We search 11 crystals that contain tungsten for one with a density of states near the Fermi level of 0.637 states/eV per atom. A deviation of up to 0.010 states/eV per atom is accepted. Each candidate is calculated in turn with PBEsol in FLEUR. Before these calculations, the structures were relaxed with another method. That method was r2SCAN.

The following table gives one known value per candidate, the mean atomic mass.

| candidate | mean atomic mass (u) |
|---|---|
| AlCuW (Imma) | 91.5 |
| W5Mo3 (P2) | 150.9 |
| TiTa2W2C5 (I4/mmm) | 83.8 |
| ZrWN (P4/nmm) | 96.4 |
| VWGe4 (C2/m) | 87.6 |
| TaNbWC3 (P3m1) | 82.3 |
| TiTa2WSi4 (Pmm2) | 88.2 |
| AlW2N3 (P-6m2) | 72.8 |
| BaWO3 (cubic perovskite) | 73.8 |
| PtIrWMo (Pmmm) | 166.8 |
| TaW3 (Ama2) | 183.1 |

Earlier results for crystals that contain tungsten show a pattern. Those with a higher mean atomic mass mostly have a higher density of states near the Fermi level. This guides our choice among them.

1. We start with PtIrWMo. The calculation gives 0.609 states/eV per atom.
2. This is below the target. A higher mean atomic mass should help. TaW3 has a mean atomic mass of 183.1 u, and its result is 0.639 states/eV per atom.

The value meets the target of 0.637 states/eV per atom. The search ends with this crystal.